Calculations with SevenNet-0 in SevenNet 0.13.0 were used to find at which biaxial strain in the (0001) plane the in-plane stress of Zr3CN2 (P-3m1) came to -6.225 GPa, within 0.800 GPa. The calculations could be set up only at the following settings: -2, -1, +1 and +2 %.

The search began at -1 %, which gave -3.922 GPa. The last value was too high. The next setting, -2 %, was taken from the side indicated by the fact that more stretching needs more tensile stress, and the run gave -8.136 GPa. The search closed with no setting inside the tolerance. The results for -2 % and -1 %, two neighbouring settings, lay on either side of -6.225 GPa. Of these, -2 % was closer, giving -8.136 GPa. A linear estimate put the target at roughly -1.5 %.